**Searching crystals of space group Cm that contain nitrogen for a target volume per atom**

Target: a volume per atom of 12.9 Å³, within 0.2 Å³. Candidates: 10 crystals of space group Cm that contain nitrogen. Method: PBE in VASP 6.6.1, one candidate per run.

Known mean atomic masses of the candidates:

```
candidate	mean atomic mass (u)
ScAl3N4	22.7
Al3B2N5	17.3
Al6N	25.1
ScAlN2	25.0
Zr3AlN3	49.0
AlN	20.5
Si4N	25.3
Al8N5	22.0
Si5N	25.7
ScAl3N3	24.0
```

Among crystals of space group Cm that contain nitrogen, earlier results link a higher mean atomic mass to a larger volume per atom in most cases. The search uses this.

First calculated is ScAl3N3: 13.3 Å³. A lower mean atomic mass should lower the result, so Al8N5 (22.0 u) follows and gives 12.9 Å³. This crystal fits the target, and no further candidates are needed.